I ran r2SCAN in GPAW to find the biaxial strain in the (010) plane at which In5As3P2 (Imm2) reaches a minimum direct gap of 0.43 eV. The tolerance was 0.01 eV. The settings available to me are -0.75, 0, +0.75 and +1.5 %, and nothing in between.

The first run, at 0 %, gives 0.41 eV. The result falls short of the target. One run can't tell me which way to move, so I tried −0.75 % as well. It came out at 0.43 eV. That is close enough to the target of 0.43 eV, and I stopped there.